The biaxial strain in the (001) plane is sought at which BiBrO (Pnma) has a density of 7.87 g/cm³, within 0.01 g/cm³, using calculations with PBEsol in the unnamed code. Calculations are available only at 0, +0.75, +1.5 and +2.25 %.

At +2.25 %, the first run yields 7.64 g/cm³. The result is too low, and because stretching a crystal usually lowers its density, the search moves to +1.5 %, where the value is 7.72 g/cm³. Drawn through the last two runs, a straight line meets the target at about +0.09 %. The next run is at 0 %, the nearest setting, and gives 7.87 g/cm³. The search thus ends after three runs, the target of 7.87 g/cm³ being met within the tolerance.

All runs are collected in the table below, in chronological order.

```json
[
  {"strain (%)": 2.25, "density (g/cm³)": 7.64},
  {"strain (%)": 1.5, "density (g/cm³)": 7.72},
  {"strain (%)": 0, "density (g/cm³)": 7.87}
]
```